**Searching among sheets that contain zinc for a target energy above the bulk**

To find a crystal with an energy above the bulk of 0.440 J/m², within 0.008 J/m², among 8 sheets that contain zinc, the candidates are calculated successively with SevenNet-l3i5+D3(BJ) in SevenNet. The table below lists the layer spacing of each candidate, taken from earlier calculations.

```
candidate	form	layer spacing (Å)
MgZnH4O4	3 layers	4.5837
ZnSn3O4	2 layers	4.7675
ZnSn5O6	2 layers	4.7840
Zn2PBr	2 layers	6.9391
ZnI2O6	2 layers	4.6226
ZnSnSe2	2 layers	7.7656
Zn2PI	3 layers	7.0617
ZnCd3Se4	5 layers	4.7238
```

The choice is guided by a trend in earlier results for sheets that contain zinc: those with a larger layer spacing mostly show a lower energy above the bulk.

The first candidate is ZnI2O6, for which the energy above the bulk comes out as 0.891 J/m².

Since the value exceeds the target, the next candidate should have a larger layer spacing. The choice falls on ZnSnSe2 (7.7656 Å), which gives 0.378 J/m².

A linear estimate from the last two results suggests a layer spacing of roughly 7.3857 Å. Among the candidates left, Zn2PI (7.0617 Å) is nearest, and its calculation yields 0.444 J/m².

With this value, the crystal meets the target of 0.440 J/m² and the search is complete after three runs.